Among 11 crystals of space group R3m, I looked for a minimum direct gap of 0.65 eV to within 0.10 eV, calculating one candidate at a time with PBE in PySCF. The atomic positions and cells had been relaxed with PBEsol before I ran these calculations.

I started from the known mean atomic mass of each candidate:

| candidate | mean atomic mass (u) |
|---|---|
| GeSnTeSe | 99 |
| BaSrTi2O6 | 42 |
| ZrSnS3 | 61 |
| BaSrZr2O6 | 50 |
| BaSrHf2O6 | 68 |
| Tl3SbS3 | 119 |
| ZrSnO3 | 52 |
| AlInAs2 | 73 |
| HgPb3Te3Se | 160 |
| CuAgBr2 | 83 |
| GaAlAs2 | 62 |

Earlier results for crystals of space group R3m show that those with a higher mean atomic mass mostly have a smaller minimum direct gap, and I used this to guide my choice.

I began with BaSrHf2O6 and got 3.70 eV. That is too high, so next comes a crystal with a higher mean atomic mass: Tl3SbS3, with 119 u. It gives 1.19 eV. Since the value is too high, I chose HgPb3Te3Se, with a mean atomic mass of 160 u, which is higher. The result is 0.66 eV. With this, the search is over: this crystal is the one I was after.